Sought: a crystal, out of 11 crystals that contain lithium, whose elastic constant C33 is within 6.00 GPa of 86.79 GPa. Method: MACE-MPA-0. Program: MACE. One candidate per run.

The candidates and their mean nearest-neighbour distance, taken from earlier calculations:

```
candidate    structure  mean nearest-neighbour distance (Å)
Na2Li2TeO         R-3m                               2.4875
LiYTeSe           P3m1                               2.8901
LiAgO              R3m                               2.1253
Sr2Li2Mg2O5      P-3m1                               2.2376
LiZnSn2          P-3m1                               2.7513
LiY3Se2S3        P-62m                               2.5160
Li6BrClO2       P4/mmm                               2.1334
LiYO2         P6_3/mmc                               1.9289
Li2CdSi2Sn         R3m                               2.6318
LiFe6SiGe3         R3m                               2.4347
LiYSeO            P3m1                               2.1854
```

The selection uses a trend seen in earlier results for crystals that contain lithium: a larger mean nearest-neighbour distance mostly comes with a lower elastic constant C33.

The search begins with LiZnSn2, for which the calculated elastic constant C33 is 44.83 GPa. Below target, so the next choice is Li2CdSi2Sn, with a smaller mean nearest-neighbour distance of 2.6318 Å. It yields 84.23 GPa. With a deviation from 86.79 GPa inside the tolerance, this crystal is the one sought.